Calculations with EAM, performed in LAMMPS 22 Jul 2025, are used to find the biaxial strain in the (001) plane that brings the density of Fe5Ni2 (C2/m) to 8.87 g/cm³ within 0.03 g/cm³. Only the settings -2.4, -1.2, 0, +1.2 and +2.4 % could be sampled in the runs.

A first run at 0 % gives 8.51 g/cm³. The last value was found to be too low. This points to the side of −2.4 %, because stretching a crystal usually lowers its density, and a value of 8.85 g/cm³ was obtained with that setting. This is within the tolerance of the target, 8.87 g/cm³, and the search was ended after two runs.